Among 10 crystals of three elements, one is sought whose minimum direct gap lies within 0.10 eV of 1.51 eV. Each candidate is calculated in turn with LDA in GPAW 26.7.0. The crystal structures had been relaxed beforehand with PBEsol.

Known mean atomic mass of the candidates:

```
candidate         mean atomic mass (u)
Pb2TeSe (R-3m)                     155
Zn3CdS4 (P-43m)                     55
BaMg2Sb2 (P-3m1)                    86
Si2GeN4 (Cc)                        26
MgZnO2 (P4mm)                       30
SnSiO4 (I4_1md)                     35
RbScO2 (R-3m)                       41
Ga3AlN4 (P-43m)                     37
Cu2Ag3Cl5 (C2/m)                    63
K4BeSb2 (R-3m)                      58
```

The choice is guided by earlier results for crystals of three elements: in most of them, a higher mean atomic mass is accompanied by a smaller minimum direct gap. The search starts with Cu2Ag3Cl5, which gives 0.64 eV. This is too low, so a crystal with a lower mean atomic mass is taken next: SnSiO4, with 35 u. It gives 2.36 eV. The last two results, taken on a straight line, point to a mean atomic mass of about 49 u. The next candidate is therefore Zn3CdS4 (55 u), giving 1.59 eV. That identifies the crystal in question, and the search stops here.